For ZrPbS (P4/nmm), find the pressure that gives a mean nearest-neighbour distance of 2.687 Å, within 0.001 Å. Method PBE, program SIESTA. Runs are possible only at 0, 0.5, 1 and 1.5 GPa.

Start at 1 GPa, giving 2.690 Å.

The result so far is too high, and pressure usually brings the atoms closer together. 1.5 GPa is therefore next and gives 2.687 Å.

The target of 2.687 Å is met within tolerance, so the search stops here.